Searching point defects in crystals that contain oxygen for one with a wanted change in volume per atom

Here is how I searched the 12 point defects in crystals that contain oxygen for one with a change in volume per atom of 1.44 %, to within 0.20 %. Each change in volume per atom was calculated separately with r2SCAN in the unnamed plane-wave code. Each candidate's distance to the site's neighbours was already available from earlier calculations, and the table below lists them.

| candidate | crystal structure | defect | mean distance to neighbours (Å) |
|---|---|---|---|
| TaNbAl2O8 | Pnc2 | Hf-doped, cell of 48 atoms | 2.082 |
| LiTi2O4 | Imm2 | H-doped, cell of 35 atoms | 2.078 |
| K2CO3 | C2/c | 8.33% B | 1.358 |
| V2O5 | C2/c | 5% N | 1.855 |
| RuWO5 | Amm2 | 10% N, +0.75% biaxial strain in the (100) plane | 1.843 |
| ZnAg2SiO4 | Pc | Cd-doped, cell of 32 atoms | 2.159 |
| SiO2 | C2/c | Br-doped, cell of 36 atoms | 2.575 |
| CaCu2O3 | Pmmn | 16.7% H | 1.634 |
| LaAlO3 | R-3c | As-doped, cell of 40 atoms | 2.072 |
| BaAl2O4 | P6_322 | 8.33% Pb | 2.128 |
| MgCu2O3 | Pmmn | Ag-doped, cell of 48 atoms | 2.175 |
| LuAlGa2O6 | R3 | Zn-doped, cell of 40 atoms | 2.054 |

Among point defects in crystals that contain oxygen, a larger distance to the site's neighbours has mostly gone with a larger change in volume per atom in earlier results, which helped decide which candidate to try. My first choice was Cd-doped ZnAg2SiO4, and its change in volume per atom turned out to be 2.10 %. That is too high, so next I took a crystal with a smaller distance to the site's neighbours: BaAl2O4 with 8.33% Pb, whose distance to the site's neighbours is 2.128 Å. It gave 2.47 %. The rule of thumb failed for BaAl2O4 with 8.33% Pb, whose result lay further from the target, so the distance to the site's neighbours alone does not settle it. The search continued from that point. To bring the value down, the next candidate needed a smaller distance to the site's neighbours, so I took Zn-doped LuAlGa2O6 (2.054 Å), which gave 1.64 %. This time the result was 1.64 % for Zn-doped LuAlGa2O6, close enough to 1.44 %, and three runs had been enough.